Solution: choosing among crystals that contain gadolinium by net spin moment per atom

Problem: which of 11 crystals that contain gadolinium has a net spin moment per atom of 3.524 μB, to within 0.090 μB? We calculate the net spin moment per atom with LDA in VASP 6.6.1, one candidate at a time.

Earlier calculations give the mean nearest-neighbour distance of each candidate, as listed in the table below.

| candidate | structure | mean nearest-neighbour distance (Å) |
|---|---|---|
| GdRu2 | cubic Laves | 2.772 |
| Gd2O3 | P-3m1 | 2.281 |
| GdGaO3 | R3c | 1.996 |
| GdScAlN3 | Imm2 | 2.140 |
| GdZn | CsCl type | 3.024 |
| GdAu | CsCl type | 3.071 |
| LaGdB8C4 | I4/mmm | 1.743 |
| GdN | rock salt | 2.444 |
| GdScO3 | P3m1 | 2.142 |
| GdYO3 | P3m1 | 2.261 |
| Gd2CuO4 | I4/mmm | 2.100 |

Earlier results for crystals that contain gadolinium show that those with a larger mean nearest-neighbour distance mostly have a larger net spin moment per atom. We use this to decide which candidate to try next.

Our first candidate, GdScAlN3, gives 1.167 μB. With the value too low, the next choice is GdAu, which has a larger mean nearest-neighbour distance of 3.071 Å and gives 3.519 μB. The calculation for GdAu gives 3.519 μB, which meets the target of 3.524 μB, after two runs.